For Al2AsP (Pmn2_1), the share of Al replaced by Ga giving a transverse speed of sound of 3.127 km/s, with a tolerance of 0.020 km/s, was searched for. The calculations were carried out at the GFN1-xTB level using tblite 0.8.0. Only the settings 0, 25, 50 and 75 % can be used for the runs.

A first calculation was made at 50 %, yielding 2.975 km/s. With the value below the target and only one run available, a second point was required. At 0 %, 3.285 km/s was obtained.

Drawing a straight line through the last two points yields about 25 % for the target. The next run was therefore performed at 25 %, giving 3.136 km/s. The search was concluded at 25 %, where 3.136 km/s meets the target of 3.127 km/s. Altogether, three runs were needed.

The runs are summarized below in chronological order.

```json
[
  {"share replaced (%)": 50, "transverse speed of sound (km/s)": 2.975},
  {"share replaced (%)": 0, "transverse speed of sound (km/s)": 3.285},
  {"share replaced (%)": 25, "transverse speed of sound (km/s)": 3.136}
]
```